**The density of crystals of space group P4/nmm that contain germanium: locating a chosen value**

Here 12 crystals of space group P4/nmm that contain germanium are searched for a density of 3.73 g/cm³, within 0.30 g/cm³, with one candidate at a time calculated by PBE in VASP 6.6.1.

The table below lists the mean atomic mass, already known, for each candidate.

```
candidate  mean atomic mass (u)
WGe                       128.2
KGe2                       61.5
PdGe                       89.5
Mo3Ge2                     86.6
Ge3Te2O                    81.5
GeBi5O                    161.9
TlGe                      138.5
PtGe                      133.9
Ge2Cl                      60.2
TaGeI                     126.8
RbGeN                      57.4
HfGeF                      90.0
```

For crystals of space group P4/nmm that contain germanium, earlier results indicate that the density is mostly higher where the mean atomic mass is higher. The search uses this as a guide.

First comes RbGeN, with a density of 3.26 g/cm³. Since the result is too low, the next candidate has a higher mean atomic mass. This is KGe2, at 61.5 u, and it gives 3.65 g/cm³. This ends the search: KGe2 gives 3.65 g/cm³, after two runs.